The aim is to find the biaxial strain in the (001) plane at which the mean nearest-neighbour distance of Ti3IrSi4 (Pm) reaches 2.4594 Å, within 0.0020 Å. Calculations with PBEsol in VASP are used to answer this. Because the runs were restricted to -1, -0.5, 0, +0.5 and +1 %, intermediate settings are not considered here.

A first calculation is made at −1 % and gives 2.4540 Å. Given that stretching a crystal usually moves its atoms apart, and that the present value is too low, the setting 0 % follows. Its result is 2.4727 Å. The last two runs, joined by a straight line, point to roughly −0.71 %. Since −0.5 % is the nearest setting available, it is calculated next and gives 2.4632 Å. The target 2.4594 Å falls between the results for −1 % and −0.5 %, which are adjacent settings. Both miss the tolerance. Closest: −0.5 %, at 2.4632 Å. A straight line between the two results crosses the target near −0.71 %.